The density of Co2PtMo (I4/mmm) should reach 13.41 g/cm³ within 0.03 g/cm³. The pressure is varied to find the point. Method: PET-OMat-S, program: UPET 0.3.1. The available settings are 0, 2.5, 5, 7.5 and 10 GPa. No others can be run.

The search starts at 0 GPa, which gives 13.00 g/cm³.

Current value: too low. Since pressure raises the density, the search moves toward 5 GPa. The run at 5 GPa gives 13.28 g/cm³.

Drawing a straight line through the two latest runs points to about 7.3 GPa. So the next run is at 7.5 GPa, which gives 13.41 g/cm³.

The target was 13.41 g/cm³. This result is within the tolerance. No further runs are needed.